Search over strain along [010] under uniaxial stress for a wanted effective electron mass of Bi2S3 (Pnma)

Calculations with PBE+D3(BJ) in VASP determine the strain along [010] under uniaxial stress that brings the effective electron mass of Bi2S3 (Pnma) to 0.385 mₑ within 0.002 mₑ. The available settings are limited to -2, -1, 0, +1 and +2 %.

Run 1 at 0 %: 0.404 mₑ. Too high. One run does not show which way to go, so a second run at +2 %: 0.380 mₑ.

Since the target falls between the runs at 0 % and +2 %, +1 % is next. It gives 0.391 mₑ. The available settings cannot reach 0.385 mₑ within tolerance. It falls between the results for the neighbours +1 % and +2 %, of which +2 % is nearer at 0.380 mₑ. Linear interpolation suggests a setting of about +1.5 %.

The runs described above, in order:

| strain (%) | electron mass (mₑ) |
|---|---|
| 0 | 0.404 |
| 2 | 0.380 |
| 1 | 0.391 |